**Finding the strain along the line at right angles to a shortest lattice vector under uniaxial stress that gives CdNi2Br6 (single layer) a chosen mean nearest-neighbour distance**

I tried to determine the strain along the line at right angles to a shortest lattice vector under uniaxial stress at which CdNi2Br6 (single layer) reaches a mean nearest-neighbour distance of 2.5245 Å, allowing a deviation of 0.0009 Å. All runs were done with LDA in SIESTA. The settings available to me were -2, -1, 0, +1 and +2 %, and no others.

My first run, at 0 %, gave 2.5148 Å. Because stretching a crystal usually moves its atoms apart, and my value was too low, I tried +1 % next and obtained 2.5195 Å. Using the last two runs for a linear estimate, I expected the target at roughly +2.1 %. At +2 %, the closest setting I had, the result was 2.5245 Å. Since this lies within the tolerance, I took it as the final result and stopped.